Which of 13 crystals that contain gallium has a band gap of 1.32 eV, within 0.10 eV? Calculations with revPBE in VASP are run for one candidate at a time. Previous calculations have determined the mean nearest-neighbour distance of all candidates. The table gives these results.

| candidate | structure | mean nearest-neighbour distance (Å) |
|---|---|---|
| Ga4InN5 | I-4m2 | 2.008 |
| Ga4InP5 | I-4m2 | 2.424 |
| GaAuRu2 | P4/mmm | 2.649 |
| GaFe2Au | P4/mmm | 2.664 |
| YSc2GaN4 | I4/mmm | 2.208 |
| Y2GaInO6 | P-6m2 | 2.096 |
| AlGaSbAs | P3m1 | 2.565 |
| YScGa2O6 | R3 | 2.044 |
| YGaO3 | R32 | 2.104 |
| GaAl3N4 | Pm-3m | 2.072 |
| GaP | wurtzite | 2.395 |
| ScGaO3 | R32 | 2.027 |
| GaAuMo2 | P4/mmm | 2.765 |

For crystals that contain gallium, the band gap has mostly decreased as the mean nearest-neighbour distance increased in earlier results. The choice of the next candidate follows this pattern.

First, YGaO3 is examined. Its band gap is 2.94 eV. The result is above the target. Moving to a larger mean nearest-neighbour distance leads to GaP, whose mean nearest-neighbour distance is 2.395 Å. The calculation gives 1.31 eV. This crystal is therefore the one sought, and the search ends.